Which of 10 crystals that contain gallium has a band gap of 1.021 eV, within 0.080 eV? To find out, I calculated the band gap for one candidate at a time. I used MS2 in GPAW 26.7.0. Before these calculations, all structures were relaxed with PBE. The mean atomic mass does not need to be calculated. The table lists it for every candidate.

```
candidate,structure,mean atomic mass (u)
AlGa2InSb4,Cm,96
AlGa5As5P,Pm,65
LiGaTe2,I-42d,83
AlGa2P3,R3,43
AlGaAg2Te4,I-4,103
ScGa2Au,Heusler,95
Zn2Al3GaO8,R-3m,29
Ga2Tl2SbAsP2,Pmm2,101
Al2GaInO6,P-6m2,33
GaIn2Sb2As,P3m1,103
```

Among crystals that contain gallium, a higher mean atomic mass mostly goes with a smaller band gap. This is known from earlier results. It helps us choose the next candidate. The first candidate is Al2GaInO6. Its band gap comes out as 1.995 eV. The value lies above the target. A crystal with a higher mean atomic mass is therefore next. This is AlGa5As5P, at 65 u. The result is 1.021 eV. The result lies within the tolerance. This crystal is the answer, found after two runs.